The task in this entry is to find the pressure at which the volume per atom of TaNbAsP (Imm2) comes to 16.302 Å³, with a tolerance of 0.030 Å³. I use MACE-MPA-0 in MACE. The available settings are limited to 0, 2.5, 5, 7.5 and 10 GPa. No other settings can be run.

The run at 0 GPa comes first and gives 16.514 Å³. The value so far is too high. Since pressure lowers the volume per atom, I move to 2.5 GPa, which gives 16.316 Å³. The result falls inside the tolerance, and I stop the search at this point.